## Finding the share of Sc replaced by Al that gives ScN (rock salt) a wanted shear modulus

The task: find the share of Sc replaced by Al at which ScN (rock salt) has a shear modulus of 202 GPa, to within 3 GPa. Each run is a PET-OMAD-S+D3(BJ) calculation in UPET 0.3.1. Only the settings 0, 25, 50, 75 and 100 % are available for runs.

We start at 50 % and get 193 GPa.
That is too low, and one run does not show which way to go, so we try 75 %. It gives 202 GPa.
The result is within the tolerance, so no more runs are needed. The search took two runs.